Calculations at the PBE level in SIESTA 5.4.2 are used here to find at which share of Ga replaced by Sn the density of states near the Fermi level of GaPt3 (Cu3Au type) equals 0.39 states/eV per atom, within 0.01 states/eV per atom. As input, the calculations used structures previously relaxed with PBEsol. At present, the calculations can be carried out at 0, 33.3, 66.7 and 100 % only.

The search begins at 100 %, which gives 0.31 states/eV per atom.
Too low at the extreme setting means the remaining settings are all on one side. The next run uses 66.7 % and returns 0.39 states/eV per atom.
Being within the tolerance, this result concludes the search.